The task is to find the biaxial strain in the (001) plane at which GaAlN2 (P-4m2) has a density of 4.72 g/cm³. A deviation of 0.01 g/cm³ is allowed. Each run is a calculation with LDA, done in GPAW. Only the following settings can be computed: -2, -1, 0, +1 and +2 %.

Start with 0 %. The calculation returns 4.75 g/cm³. We have a value that is too high. It is known that stretching a crystal usually lowers its density. This points to +2 % as the next setting. That run gives 4.68 g/cm³. Draw a straight line through the last two results. It meets the target near +0.9 %. We run at +1 %, the closest setting. The result is 4.72 g/cm³. This is within the tolerance, so the search ends.